# SnO2 (I4/m): determination of the strain along [001] under uniaxial stress required for a specified density

We require the strain along [001] under uniaxial stress that brings the density of SnO2 (I4/m) to 5.498 g/cm³ (tolerance 0.004 g/cm³). Runs were made with LAMMPS at the rigid-ion Morse level. Runs are limited to -1.6, -0.8, 0, +0.8 and +1.6 %, and no intermediate settings are available.

At −0.8 % the result is 5.565 g/cm³. With the current result too high, the search moves to 0 %, because stretching a crystal usually lowers its density. The new value is 5.542 g/cm³. A straight line through the last two runs reaches the target at about +1.53 %. The nearest available setting is +1.6 %, which gives 5.499 g/cm³. This is within tolerance of the target, so the search ends after three runs.

The runs described above are listed below in the order in which they were carried out.

| strain (%) | density (g/cm³) |
|---|---|
| −0.8 | 5.565 |
| 0 | 5.542 |
| 1.6 | 5.499 |